We sought the pressure at which the band gap of BN (R3m) reaches 3.837 eV, within 0.010 eV, using rev-vdW-DF2 calculations in VASP. Runs are available at 0, 1.5, 3 and 4.5 GPa and at no other settings.

A calculation at 0 GPa gives a value of 4.048 eV. Since the first run was made at an extreme setting and the value obtained was too high, the remaining settings all lie on one side. Of these, 1.5 GPa is the next, and it gives 3.963 eV. The last step went in the right direction but not far enough, so the next run was made further on, at 3 GPa. It gives 3.896 eV. From the last two runs, a linear estimate puts the target at approximately 4.3 GPa. At 4.5 GPa, the closest available setting, the value is 3.840 eV. This lies within the tolerance, and the search ends here.